I searched 14 crystals that contain tin for a mean nearest-neighbour distance of 1.569 Å, allowing 0.040 Å either way, calculating one candidate at a time with SevenNet-l3i5 in SevenNet 0.13.0.

Each candidate is listed below with its mean atomic mass, known in advance.

```
candidate,mean atomic mass (u)
CoNi3Cu2Sn6 (P-3m1),89.5
SnPbO3 (cubic perovskite),74.8
Si3Ge3Sn2 (P2_1),67.4
MoSnH2O6 (R-3),31.3
Ca2SnO4 (I4/mmm),37.6
Ba2SnPbO6 (P4/mmm),69.7
ScAuSn (half-Heusler),120.2
Al2CdSnO6 (P-6m2),38.1
Mg2SnO4 (I-42d),33.0
CdAuSn2 (P-6m2),136.7
Mg2Sn (P6_3/mmc),55.8
Si12SnPbC2 (R3m),42.9
Ge2SnTe3 (P-3m1),107.8
Si3Ge3Sn2 (P3m1),67.4
```

In my earlier results for crystals that contain tin, those with a higher mean atomic mass mostly also have a larger mean nearest-neighbour distance. I used this to guide the choice, but only within crystals that contain tin.

The first candidate was Mg2SnO4. Its mean nearest-neighbour distance came out as 1.982 Å.

The result was above the target, so the next run was MoSnH2O6, with its lower mean atomic mass of 31.3 u. It gave 1.574 Å.

With this result within the tolerance, the search is over after two runs, and this is the crystal I was after.